The aim is to find the biaxial strain in the (010) plane at which the volume per atom of GaInSbAs (Pmm2) equals 28.6 Å³ to within 0.1 Å³. Calculations were performed with PBEsol in VASP. Calculations are available only at -1.5, -0.75, 0, +0.75 and +1.5 %.

Starting at +1.5 %, the calculation gives 29.0 Å³. The result is too high. The side of the next step is fixed by the fact that stretching a crystal usually gives it more volume, and the run at +0.75 % gave 28.7 Å³. This is within the tolerance, and the search ends after two runs.